Finding the thickness of a hydrogen-capped film with (111) faces that gives Si (diamond) a chosen electron affinity

Calculations with revPBE in ABINIT 10.8.3 determine the thickness of a hydrogen-capped film with (111) faces that brings the electron affinity of Si (diamond) to 3.77 eV within 0.01 eV. The structures used had been relaxed with PBEsol. The available settings are limited to 9.4, 12.6, 15.7 and 18.8 Å.

At 18.8 Å the value is 3.81 eV.
The first run used the extreme setting, and its value was too high, so only settings on one side remain. Next is 15.7 Å, giving 3.77 eV.
This meets the target: 3.77 eV at 15.7 Å, reached in two runs.